### A search over the biaxial strain in the (001) plane for a desired density in Sr2ZrO4 (I4/mmm)

The aim is to determine the biaxial strain in the (001) plane at which the density of Sr2ZrO4 (I4/mmm) reaches 5.304 g/cm³ to within 0.020 g/cm³. The question is addressed through calculations with rigid-ion Morse in LAMMPS. Runs were possible at -4.5, -3, -1.5 and 0 % only, and the discussion below is confined to these settings.

At -1.5 %, the initial calculation yields a value of 5.063 g/cm³. At -4.5 %, the calculation gives 5.299 g/cm³. This setting was selected because the preceding value was too low and because stretching a crystal usually lowers its density. As this value is within the tolerance of the target, the search is concluded, having required two runs in total.